The question is which pressure brings the volume per atom of VMoN2 (P4/mmm) to 9.426 Å³, within 0.010 Å³. Each run uses PET-OMat-S in UPET. Only the settings 0, 3, 6 and 9 GPa are available for runs.

The first run, at 0 GPa, gives 9.513 Å³.

So far the result is too high, and pressure lowers the volume per atom. The search therefore moves to 3 GPa: 9.429 Å³.

That meets the target of 9.426 Å³ within tolerance. The search stops here, after two runs.